Which of these 9 crystals that contain sulfur reaches a band gap of 1.605 eV, within 0.080 eV? We find out by running HSE06 in VASP on one candidate after another. For the structures, we relied on a prior relaxation with r2SCAN.

The mean atomic mass is already known for every candidate, as listed below.

| candidate | structure | mean atomic mass (u) |
|---|---|---|
| Ga2TeS | P4/mmm | 74.8 |
| MgNb2S4 | Pnnm | 48.3 |
| Cu2HgPbSeS3 | Cc | 88.8 |
| Mg6SeS5 | P-62m | 32.1 |
| Ag3AsS4 | I-42m | 65.8 |
| CdAg2SnSe2S2 | Aem2 | 83.6 |
| TiSeS | Pc | 53.0 |
| Ca3SiS | P3m1 | 36.1 |
| Cd2SeS | C2 | 84.0 |

Among crystals that contain sulfur, a higher mean atomic mass mostly goes with a smaller band gap, according to earlier results. That helps us pick the next candidate. Starting with Cu2HgPbSeS3, we get 0.000 eV. Since the result is below the target, we pick Ag3AsS4, with a lower mean atomic mass of 65.8 u. Result: 1.560 eV. So this is the crystal we wanted, and the search ends here.